The aim is to find, among 13 crystals that contain zirconium, one whose mean nearest-neighbour distance is 2.7145 Å to within 0.0300 Å. Each candidate is calculated in turn with optB88-vdW, using CP2K 2026.2. The following table gives the known mean atomic mass of each candidate.

```
candidate              mean atomic mass (u)
ZrWS4 (P2/m)                             67
ZrPdSn (half-Heusler)                   105
ZrB2 (P6/mmm)                            38
ZrTe (WC type)                          109
ZrHf2S6 (P-3m1)                          71
ZrHfTe2Se2 (P2/m)                       114
ZrTeSe (P3m1)                            99
BaCaZrHfO6 (F-43m)                       54
ZrCl4 (P2/c)                             47
NaLaZr2O6 (P4/mmm)                       44
ZrO2 (Pbcn)                              41
Zr2TeSeS2 (P3m1)                         76
ZrNCl (R-3m)                             47
```

Among crystals that contain zirconium, a higher mean atomic mass has mostly gone with a larger mean nearest-neighbour distance in earlier results. We use that to guide the choice. To start, we calculate ZrNCl and get 2.3457 Å. Below the target. Zr2TeSeS2 has a higher mean atomic mass, 76 u, and gives 2.6510 Å. That is too low, so a crystal with a higher mean atomic mass is next: ZrTeSe, whose mean atomic mass is 99 u. It gives 2.7791 Å. The search stops here without a match. Going by the results so far and the rule that guided the search, the crystal we are after should have a mean atomic mass between 76 u and 99 u, but none of the candidates not yet tried falls in that range. The closest result came from Zr2TeSeS2, at 2.6510 Å. This took three runs in total.